Biaxial strain in the (001) plane as a control parameter for the strain normal to the plane of In5As4P (I-4)

The question addressed here is the biaxial strain in the (001) plane needed for the strain normal to the plane of In5As4P (I-4) to reach 2.2 % within 0.2 %. It is answered by PBEsol calculations run in VASP 6.6.1. Calculations are available only at -2, -1, +1 and +2 %.

Beginning at -1 %, the calculation returns 1.1 %. It is known that a crystal that is stretched in a plane usually gets thinner across it. Given a result that is too low, the search continued with -2 %, which gave 2.2 %. This satisfies the tolerance around the target 2.2 %, and the search concludes after two runs.